Question: what thickness of a film with (010) faces gives LiInSe2 (Pna2_1) an electron affinity of 3.93 eV, within 0.02 eV? The runs below use PBE as implemented in the unnamed code. Available settings: 4.3, 8.6, 12.8 and 17.1 Å. Calculations at other settings are not possible.

Run one, at 12.8 Å: 4.25 eV.

Too high so far. I probe 17.1 Å to see which way the value moves, and obtain 4.30 eV.

Wrong direction. I switch to 8.6 Å on the other side and get 4.17 eV.

Since the last step helped but did not suffice, I go further, to 4.3 Å, and obtain 3.94 eV.

The value is close enough to 3.93 eV, so I end the search after four runs.